The refractive index at 589 nm of Ga2TeSeS (Cc) should come to 3.43, within 0.01. The share of Ga replaced by Al that achieves this is sought with PBEsol in GPAW. At 0, 25, 50, 75 and 100 % a run is possible, and at no other setting.

The first run, at 100 %, gives 2.96. Already at an end of the range, the first run gave a value that is too low. That leaves settings on one side only. Next is 50 %, which gives 3.22. From the last two runs, a linear estimate gives roughly 10 %. 0 % is the nearest setting on offer, and it yields 3.46. Results at 0 % and 50 % bracket the target. The next run is at 25 %, in between, giving 3.39. No setting hits the target. 0 % and 25 % are neighbours, and 3.43 lies between their results, but neither result is within the tolerance. Closest is 0 %, with 3.46. A straight line between the two reaches 3.43 at about 11 %.

All runs described above are listed below in the order they were made.

```
share replaced (%)  refractive index at 589 nm
100                                       2.96
50                                        3.22
0                                         3.46
25                                        3.39
```